Goal: one of 12 films that contain gallium with an ionisation energy of 4.91 eV, within 0.03 eV. Candidates are calculated singly with PBEsol in VASP. Earlier calculations provide the mean nearest-neighbour distance for all candidates, as follows.

| candidate | crystal structure | film | mean nearest-neighbour distance (Å) |
|---|---|---|---|
| GaAs(110) | zinc blende | 16.1 Å | 2.4409 |
| GaAlN2(11-20) | P3m1 | 7.9 Å | 1.8607 |
| AlGa2In2P5(11-20) | R3m | 4.0 Å | 2.3331 |
| Ga4InP5(11-20) | R3m | 5.9 Å | 2.3539 |
| Al2GaP3(100) | I-4m2 | 5.8 Å | 2.3402 |
| Al3Ga2P5(010) | Cm | 7.7 Å | 2.3326 |
| Ga2SbP(110) | – | 9 Å, P at the surface | 2.4527 |
| Al3Ga5In2N10(11-20) | – | 8 Å, In at the surface | 1.9000 |
| Ga2InSb2P(100) | I-4m2 | 8.5 Å | 2.5345 |
| AlGaIn3As5(11-20) | R3m | 8.4 Å | 2.5145 |
| Al2GaSb2As(010) | Imm2 | 19.1 Å | 2.5306 |
| AlGaAsN(11-20) | P3m1 | 5.4 Å | 2.0034 |

For films that contain gallium, earlier results link a larger mean nearest-neighbour distance to a lower value of ionisation energy in most cases. I pick candidates with this in mind.

1. For Ga2InSb2P(100), the first candidate, the ionisation energy comes out as 4.46 eV.
2. Too low, so I move to a smaller mean nearest-neighbour distance and pick Al3Ga2P5(010) (2.3326 Å). The result is 5.61 eV.
3. Drawing a straight line through the last two points, I expect the target near a mean nearest-neighbour distance of 2.4555 Å. I take Ga2SbP(110), at 2.4527 Å the nearest one left, and get 4.87 eV.
4. A linear estimate from the last two results gives a mean nearest-neighbour distance of roughly 2.4462 Å. The closest remaining candidate is GaAs(110) (2.4409 Å), which yields 4.90 eV.

This is the crystal I was looking for, so the search ends here.